Calculations with PBEsol in GPAW are made, candidate by candidate, to find which of 15 crystals that contain sulfur reaches a density of 4.42 g/cm³ within 0.10 g/cm³.

Values of mean atomic mass, already known, are tabulated for the candidates below.

| candidate | structure | mean atomic mass (u) |
|---|---|---|
| MgZnS2 | P-4m2 | 38.5 |
| Sn6SeS5 | Amm2 | 79.3 |
| AlPbS2F | P4/mmm | 63.5 |
| CaHfS3 | P3m1 | 62.9 |
| TlCu2S2 | I4/mmm | 79.1 |
| Na2Cd3Se2S2 | Cmm2 | 67.3 |
| Ge3Sn2Te2Se2S | Cm | 90.1 |
| TiSnS4 | Pc | 49.1 |
| Ta2SiS | Amm2 | 105.5 |
| SnS | P4_2/mmc | 75.4 |
| Ge2Se3S | C2 | 69.0 |
| CdHgS2 | P-4m2 | 94.3 |
| Mg3CdSe2S2 | Cmm2 | 50.9 |
| Cu2HgSnS4 | I-4 | 71.8 |
| In2Cu2Se3S | C2 | 78.2 |

The choice is guided by earlier results for crystals that contain sulfur, in which a higher mean atomic mass mostly came with a higher density.

For Sn6SeS5, the first candidate, a density of 5.64 g/cm³ is obtained.

With the result too high, Na2Cd3Se2S2 is calculated next, as its mean atomic mass of 67.3 u is lower. The value obtained is 4.31 g/cm³.

A straight line through the last two results puts the target at a mean atomic mass of about 68.3 u. Of the remaining candidates, Ge2Se3S comes nearest (69.0 u) and gives 4.43 g/cm³.

This is the crystal that was looked for. The search is concluded after three runs.